# Biaxial strain in the (0001) plane required for a target volume per atom in Mo3Si5C8 (P3m1)

The question considered is which biaxial strain in the (0001) plane brings the volume per atom of Mo3Si5C8 (P3m1) to 11.330 Å³, with a tolerance of 0.020 Å³. It is answered by r2SCAN calculations in VASP. Results exist for the settings -0.75, 0, +0.75 and +1.5 % only. Intermediate settings were not computed.

The first run, at +0.75 %, gives 11.447 Å³. As stretching a crystal usually gives it more volume, and the value obtained so far was too high, the search continued with 0 %. The result was 11.319 Å³. As the result falls within the tolerance, the search is complete.